A crystal with a set mean nearest-neighbour distance, sought among crystals that contain silicon

Among 17 crystals that contain silicon, one with a mean nearest-neighbour distance of 2.3387 Å, within 0.0300 Å, is to be found. Candidates are calculated one at a time with PBE in the unnamed code. For guidance, the already known mean atomic mass of every candidate is tabulated below.

```
candidate              mean atomic mass (u)
CoPtIrRuSi8 (Pmm2)                       64
SiC (zinc blende)                        20
Ni3W2Si (P6_3/mmc)                       95
Mg2Zn2Si4P3N5 (P1)                       28
Ti4CoPt3Si8 (Pm)                         66
Si2Ge5Sn (P3m1)                          67
Co5Pd3Si8 (Cm)                           52
Mg6Si2B (P-62m)                          24
Co2Ni2Si7Ge (Fmm2)                       42
ZrSi2SnC2 (Imm2)                         48
Co3PdSi2Ge2 (Pm)                         61
Zr4Pd3PtSi3Ge (Pm)                       86
SiO2 (I-42d)                             20
TiSi3O8 (P2/m)                           22
TaSiC2 (P6_3mc)                          58
HfPtSi (half-Heusler)                   134
ZrTiSi3Ge (C2)                           49
```

The choice was guided by earlier results for crystals that contain silicon: where the mean atomic mass is higher, the mean nearest-neighbour distance is mostly larger as well. TaSiC2 is calculated first. Its mean nearest-neighbour distance comes out as 1.9698 Å. Since the last value falls short of the target, a candidate with a higher mean atomic mass is chosen. Ni3W2Si (95 u) gives 2.4693 Å. From a straight line through the two latest results, a mean atomic mass of about 85 u is expected to meet the target. Zr4Pd3PtSi3Ge, with 86 u, is nearest among the remaining ones. Result: 2.5946 Å. The rule of thumb fails for Zr4Pd3PtSi3Ge: its result lies further from the target. The mean atomic mass therefore does not decide alone. More candidates follow. To bring the result down, Co3PdSi2Ge2 is calculated next, with a lower mean atomic mass of 61 u. It gives 2.3297 Å. The crystal sought has been found.